# Candidate search for a specified band gap among crystals of space group P6_3/mmc that contain oxygen

Among 11 crystals of space group P6_3/mmc that contain oxygen, a crystal with a band gap of 3.43 eV, within 0.10 eV, was sought. Candidates were calculated one after another using G0W0@PBE in VASP. Before these calculations, the structures had been relaxed with LDA. The candidates and their known mean atomic mass were as follows.

| candidate | mean atomic mass (u) |
|---|---|
| LiInO2 | 38.4 |
| NaLiO | 15.3 |
| GaCuO2 | 41.3 |
| LiGaO2 | 27.2 |
| SrO | 51.8 |
| GaInO3 | 46.5 |
| AlCuO2 | 30.6 |
| CuScO2 | 35.1 |
| MgO | 20.2 |
| CsLiO | 51.9 |
| GaAgO2 | 52.4 |

In earlier results for crystals of space group P6_3/mmc that contain oxygen, a smaller band gap was mostly found where the mean atomic mass was higher. This trend guided the search.

The search began with LiGaO2, whose band gap came out as 4.60 eV.

Being too high, the value called for a crystal with a higher mean atomic mass. LiInO2, at 38.4 u, was chosen and gave 3.37 eV.

This crystal was within the tolerance of the target, and the search ended after two runs.